## Search over pressure for a target entropy at 298 K of CaO (rock salt)

The aim was to find the pressure at which the entropy at 298 K of CaO (rock salt) reached 16.96 J/(K·mol of atoms), within 0.20 J/(K·mol of atoms). Each run was a PBEsol calculation in VASP. Only 0, 4, 8, 12 and 16 GPa were available as settings for the runs.

The first run, at 0 GPa, gave 20.10 J/(K·mol of atoms). The value from the first run, made at the edge of the available settings, was too high. This left settings on one side only. 8 GPa came next and gave 18.22 J/(K·mol of atoms). A straight line through the last two runs reached the target at about 13.4 GPa. The nearest available setting was 12 GPa, which gave 17.51 J/(K·mol of atoms). From the last two runs, a linear estimate placed the target near 15.1 GPa. The closest setting that could be used was 16 GPa, where the value was 16.91 J/(K·mol of atoms). That value was close enough to 16.96 J/(K·mol of atoms), and the search stopped there, having taken four runs.